**A search among crystals of three elements for a prescribed effective hole mass**

Calculations with PBEsol, performed in GPAW for one candidate at a time, are used to find which of 15 crystals of three elements has an effective hole mass of 1.677 mₑ to within 0.100 mₑ. Prior to these calculations, all structures were relaxed with r2SCAN. Values of the minimum direct gap from earlier calculations are listed below for all candidates.

```
candidate	minimum direct gap (eV)
TiSi2O6 (C2)	4.214
NbGaBr6 (R-3)	0.747
NaPbI3 (cubic perovskite)	1.317
HfSnS4 (I-4)	1.536
LiInSe2 (I4/mcm)	1.243
WMoO6 (P2_1)	1.186
K3I2Cl (P-3m1)	3.567
ZnTeO4 (P2/c)	1.060
BaTiS3 (P3m1)	0.794
ZnBe2F6 (C222)	5.989
RbPbBr3 (Pnma)	2.781
ZnCd3Te4 (Pm)	0.645
Al2Ga3Sb5 (C2)	0.540
LiGaTe2 (I-42d)	1.690
ZrSnS4 (I-4)	1.414
```

For crystals of three elements, earlier results indicate that the effective hole mass is mostly larger where the minimum direct gap is larger. This trend is used to choose the next candidate.

The first candidate is Al2Ga3Sb5, with a calculated effective hole mass of 0.082 mₑ. This is too low, so a crystal with a larger minimum direct gap is taken next. The choice is RbPbBr3, with a minimum direct gap of 2.781 eV, and it gives 1.596 mₑ. The search among the crystals is therefore complete, with this crystal meeting the target of 1.677 mₑ.